Screening crystals that contain silver by their effective hole mass

Suppose we want a crystal with an effective hole mass of 0.73 mₑ, give or take 0.01 mₑ, among 9 crystals that contain silver. We calculate the effective hole mass of the candidates one by one with HISS, using the unnamed plane-wave code. Keep in mind that a different method, HSE06, was used to relax the crystal structures before these calculations were done.

We begin with what earlier calculations tell us: the band gap of every candidate, shown in the table below.

```
candidate       structure  band gap (eV)
Al3AgAs2Te2         P-4m2          1.821
Ag2GeTeS2            Imm2          1.391
GaAg2BS4              I-4          3.379
Al3AgP2Te2          P-4m2          1.487
BeAg2SnS4             I-4          2.662
Al6Ag2As3PTe4        Fmm2          1.715
Al3AgAsPTe2    I2_12_12_1          1.610
AgGaS2               P3m1          2.208
Al6Ag2AsP3Te4        Fmm2          1.545
```

Our choice was guided by earlier results for crystals that contain silver, which show that those with a larger band gap mostly also have a larger effective hole mass.

Our first choice is AgGaS2, with a calculated effective hole mass of 0.52 mₑ.

That is too low. The next candidate should have a larger band gap, so we choose GaAg2BS4, with 3.379 eV, and obtain 0.81 mₑ.

This is too high, so we next take a crystal with a smaller band gap: BeAg2SnS4, whose band gap is 2.662 eV. It gives 0.73 mₑ.

With this result the crystal meets the requirement, and the search stops.